At which share of As replaced by P the lattice parameter c of Ga3In3SbAs5 (Pm) comes to 10.461 Å, within 0.020 Å, is settled here by calculations with PBE in VASP 6.6.1. Within this work, runs are possible at 0, 20, 60, 80 and 100 % and at no other settings.

Starting at 80 %, the calculation gives 10.175 Å. Since the value is too low and one run alone cannot show the direction, a second run follows at 60 %, giving 10.227 Å. The direction was right but the step too small, so the run continues further at 0 %, which yields 10.464 Å. With this value inside the tolerance, the search is complete after three runs.